The task: find, among 10 crystals that contain oxygen, a crystal whose density is 4.9 g/cm³ within 0.1 g/cm³. We run PBE in Quantum ESPRESSO 7.5, one candidate at a time.

For all candidates the mean atomic mass is known in advance:

```
candidate  structure  mean atomic mass (u)
Hf2TiSnO8         P2                  54.3
NaCu7O4         C2/m                  44.3
Sr3FeWO7        I4mm                  51.2
SbO2        fluorite                  51.3
LaTi2BiO6        R32                  54.0
TiSnO4        I4_1md                  38.4
CaCO3           Ama2                  20.0
Cs2Zn3N2O     P6/mmm                  63.2
ScFeO3           R32                  29.8
ZnCdSn2O6         Cm                  51.1
```

Among crystals that contain oxygen, a higher mean atomic mass has mostly gone with a higher density in earlier results. That guides which candidate we try. The first candidate is Sr3FeWO7, and its density comes out as 6.2 g/cm³. Above the target, so a lower mean atomic mass is next: TiSnO4 with 38.4 u. Result: 5.5 g/cm³. The linear estimate from the last two results is a mean atomic mass of about 27.4 u. Of those left, ScFeO3 is nearest at 29.8 u: 4.4 g/cm³. Look at the interval first. The rule and the results put the wanted mean atomic mass between 29.8 u and 38.4 u. Then look at what is still untried: none of it lands in that interval. That leaves ScFeO3 as the closest result, at 4.4 g/cm³, after three runs.